For GeO2 (Pbcn), the biaxial strain in the (001) plane giving a minimum direct gap of 3.39 eV within 0.02 eV is searched for, using TASK as implemented in GPAW. The crystal structures had previously been relaxed with r2SCAN. The settings considered here are restricted to -1.5, -0.75, 0, +0.75 and +1.5 %.

An initial run is made at 0 % and results in 3.51 eV. The result exceeds the target. A second run, at +1.5 %, is needed to establish the direction, and it gives 3.29 eV. A straight line through the last two runs reaches the target at about +0.82 %. The nearest available setting, +0.75 %, gives 3.40 eV. With this value, the target of 3.39 eV is met within the tolerance, so the search was ended after three runs.